Question: at which biaxial strain in the (10-10) plane does the in-plane stress of SnS2 (CdI2 type) reach −0.914 GPa, within 0.100 GPa? Calculations with HSE06+D3 in VASP 6.6.1 answer it. Runs are possible only at -1.6, -0.8, +0.8 and +1.6 %.

The first run, at +0.8 %, gives 0.579 GPa. The current result is too high. It is known that more stretching needs more tensile stress. This points to −1.6 %, which gives −1.349 GPa.

By a straight line through the two latest runs, the target falls at about −1.06 %. The closest setting, −0.8 %, yields −0.642 GPa. The search ends without a match. The target of −0.914 GPa lies between the results for −1.6 % and −0.8 %, two neighbouring settings, yet both miss by more than the tolerance. −0.8 % comes closest and gives −0.642 GPa. Linear interpolation puts the target at about −1.11 %.